## Finding the share of Ag replaced by In that gives LiAg3 (Cu3Au type) a chosen density

This section describes a search for the share of Ag replaced by In that brings the density of LiAg3 (Cu3Au type) to 7.991 g/cm³, within a tolerance of 0.100 g/cm³. All runs used PET-OMat-S in UPET. Runs could be performed only at 0, 66.7, 83.3 and 100 %.

We started at 83.3 %, which gives 6.546 g/cm³. The value is below the target. Since one run alone cannot tell us which way to go, we tried 100 % next and obtained 6.086 g/cm³. A straight line through the last two runs reaches the target at about 31 %. The nearest available setting is 0 %, which gives 8.049 g/cm³. This is within the tolerance, so the search is complete.